**Search among crystals of the CsCl type for a given longitudinal speed of sound**

Target for this search: a longitudinal speed of sound of 4.596 km/s, within 0.100 km/s, among 14 crystals of the CsCl type. The candidates are calculated one by one with r2SCAN in the unnamed plane-wave code. From previous calculations, the following values of the mean nearest-neighbour distance are known for the candidates.

\begin{tabular}{lr}
\hline
candidate & mean nearest-neighbour distance (Å) \\
\hline
MoSb & 2.86 \\
RuSi & 2.52 \\
CaPd & 3.03 \\
LuAg & 3.06 \\
TaNb & 2.86 \\
GaRu & 2.60 \\
ScAg & 2.96 \\
AlPd & 2.64 \\
NiGe & 2.54 \\
YMg & 3.30 \\
MnAu & 2.78 \\
AlNi & 2.48 \\
LaAl & 3.30 \\
FeSn & 2.68 \\
\hline
\end{tabular}

Among crystals of the CsCl type, a larger mean nearest-neighbour distance has in earlier results mostly gone with a lower longitudinal speed of sound, and the selection is made accordingly.

The first calculation, for CaPd, yielded 3.990 km/s. The result falls short of the target. The next candidate is therefore MoSb, whose mean nearest-neighbour distance is smaller at 2.86 Å. Its result was 5.421 km/s. Drawing a straight line through the previous two results pointed to a mean nearest-neighbour distance of about 2.96 Å. Among those left, ScAg (2.96 Å) was closest. Its result was 4.583 km/s. The result matches the target of 4.596 km/s, so this is the crystal that was looked for. The search took three runs.